We search for the biaxial strain in the (001) plane at which the volume per atom of FeCoB2 (P2_1/m) reaches 7.794 Å³ within 0.010 Å³, using PBE calculations in VASP. The available settings are limited to -1.6, -0.8, 0, +0.8 and +1.6 %.

Our starting point is −1.6 %, with a result of 7.746 Å³. The current value is too low. Since stretching a crystal usually gives it more volume, the next run uses 0 % and gives 7.852 Å³. A straight line through the last two runs reaches the target at about −0.88 %. The nearest available setting is −0.8 %, which gives 7.798 Å³. The result meets the target of 7.794 Å³ within the tolerance, so the search stops after three runs.